We calculate the band gap of AlInO3 (P6_3/mmc) with LAK in VASP at several values of the biaxial strain in the (0001) plane, and stop when it reaches 3.33 eV within 0.02 eV. We restrict the search to -1.5, -0.75, 0, +0.75 and +1.5 %, since the setup allows runs at these settings only.

At +0.75 %, the first calculation yields 3.08 eV.

This is too low, and one run does not show which way to go, so we make a second run at +1.5 %. It gives 3.00 eV.

By a linear estimate, the target lies at about -1.59 %. The run at -1.5 %, the nearest available setting, gives 3.33 eV.

The result matches 3.33 eV within the tolerance, and the search stops after three runs.

The following table collects every run from the steps above in the order we carried them out.

| strain (%) | band gap (eV) |
|---|---|
| 0.75 | 3.08 |
| 1.5 | 3.00 |
| -1.5 | 3.33 |